Setting biaxial strain in the (001) plane to reach a chosen volume per atom in Zn5Hg3Se8 (Pm)

The aim is to find the biaxial strain in the (001) plane at which Zn5Hg3Se8 (Pm) attains a volume per atom of 26.614 Å³ (tolerance 0.070 Å³). Calculations with PBE in VASP are used to answer this. Calculations are available only at the following settings: -1, 0, +1 and +2 %.

Starting at +2 %, the value obtained is 26.834 Å³. At this stage the result is too high. It is known that stretching a crystal usually gives it more volume. The search therefore moves to 0 %, where the value is 26.151 Å³. On a linear estimate from the last two runs, about +1.4 % is required. The run at +1 %, closest to this, gives 26.492 Å³. The search ends without a suitable setting. Settings +1 % and +2 % are adjacent and bracket the target of 26.614 Å³, but both results fall outside the tolerance. Of the two, +1 % comes closest, at 26.492 Å³. A straight line between them would meet the target near +1.4 %.